In this example we wanted to know at which biaxial strain in the (001) plane the maximum atomic spin moment of ZrCrN2 (P4/mmm) reached 2.591 μB, within 0.005 μB. We answered this with PBEsol calculations in FLEUR. We could only run calculations at 0, +0.75, +1.5 and +2.25 %, so we limited the search to these settings.

We started at 0 % and got 2.563 μB. We had started at one end of the range, and the result there was already too low. Because no setting lay further out on that side, the search could only continue in the other direction. The next run used +1.5 % and returned 2.627 μB. The last two runs defined a straight line, which met the target at about +0.66 %. We chose +0.75 % as the nearest setting, and it gave 2.594 μB. That was close enough, and the search ended here.